The aim is to find the share of La replaced by Lu at which the lattice parameter a of LaClO (P4/nmm) reaches 4.001 Å, within 0.020 Å. This is determined by calculations with SevenNet-l3i5 in SevenNet. Runs can be performed at 0, 25, 50 and 100 %, and at no other setting.

At 25 %, the first run yields 4.064 Å. The value is too high. One run does not indicate the direction, so a second run follows at 100 %, giving 3.717 Å.

The linear estimate from the last two runs is about 39 %. The run is made at 50 %, the nearest available setting, and gives 3.989 Å. This is within the tolerance, and the search was stopped after three runs.